Using PET-OMAD-S in UPET 0.3.1, we looked for the share of Na replaced by K at which the entropy at 298 K of NaMgSb (P4/nmm) comes to 38.36 J/(K·mol of atoms), allowing a deviation of 0.07 J/(K·mol of atoms). Calculations are available only at 0, 25, 75 and 100 %, so the answer is limited to these settings.

The first run, at 25 %, gives 39.09 J/(K·mol of atoms). Since the value is too high and one run cannot tell which way to go, we checked 0 % as well and found 38.38 J/(K·mol of atoms). This lies within the tolerance around the target of 38.36 J/(K·mol of atoms), so the search ends after two runs.